Searching crystals of space group P-4m2 for a wanted maximum atomic spin moment

The question is which of 8 crystals of space group P-4m2 has a maximum atomic spin moment of 3.83 μB, within 0.04 μB. The maximum atomic spin moment is calculated for one candidate at a time with revTPSS in VASP 6.6.1. The structures used here come from earlier relaxations with PBE. Earlier calculations already give the density of states near the Fermi level for every candidate. These values are collected in the following table.

<table>
<tr><th>candidate</th><th>DOS within 0.2 eV of the Fermi level (states/eV per atom)</th></tr>
<tr><td>Fe2Co3Cu3</td><td>0.658</td></tr>
<tr><td>MnCoPd3Pt3</td><td>0.989</td></tr>
<tr><td>Mn2Co3Pt3</td><td>1.210</td></tr>
<tr><td>Mn2Co3Pd3</td><td>0.907</td></tr>
<tr><td>MnFeCo3Ni3</td><td>0.956</td></tr>
<tr><td>ZnCuO2</td><td>0.520</td></tr>
<tr><td>Mn2Co3Ni3</td><td>1.273</td></tr>
<tr><td>MnCo4Ni3</td><td>0.944</td></tr>
</table>

For crystals of space group P-4m2, earlier results suggest that a higher density of states near the Fermi level mostly goes with a larger maximum atomic spin moment, and the choice of candidates follows this. First candidate: Fe2Co3Cu3, with a maximum atomic spin moment of 2.77 μB. Since the value is too low, a higher density of states near the Fermi level is needed. Mn2Co3Pd3 has 0.907 states/eV per atom and gives 3.84 μB. So this is the crystal that fits the target of 3.83 μB. The search ends after two runs.